# Search over thickness of a film with (10-11) faces for a target mean nearest-neighbour distance of LiNbO3 (R-3)

The aim was to find the thickness of a film with (10-11) faces at which the mean nearest-neighbour distance of LiNbO3 (R-3) reached 1.936 Å, within 0.002 Å. This was answered with MACE-MPA-0 calculations in MACE. Only the settings 4.3, 8.7, 13 and 17.3 Å were available for the runs.

The first run, at 4.3 Å, gave 1.891 Å. With the first run already at the end of the available settings and its result too low, only one side was left to search. The run at 13 Å followed and gave 1.924 Å. This moved toward the target without reaching it, so the search went further, to 17.3 Å, which gave 1.935 Å. With this the target was reached within the tolerance. The search took three runs in total.